We seek the biaxial strain in the (100) plane at which WMoSe4 (Pmma) attains an in-plane stress of -2.1 GPa to within 0.5 GPa, determining it through PBE+D3(BJ) calculations in GPAW 26.7.0. It should be kept in mind that the available settings are limited to -2, -1, +1 and +2 %.

The opening run is made at -2 % and returns -4.9 GPa. The result so far was too low, and since more stretching needs more tensile stress, the next run used +1 %, which gave 2.2 GPa. Drawing a straight line through the last two points suggests roughly -0.8 %, so the run is made at the nearest setting, -1 %, which yields -2.4 GPa. The result is therefore close enough to the target, and the search concluded after three runs.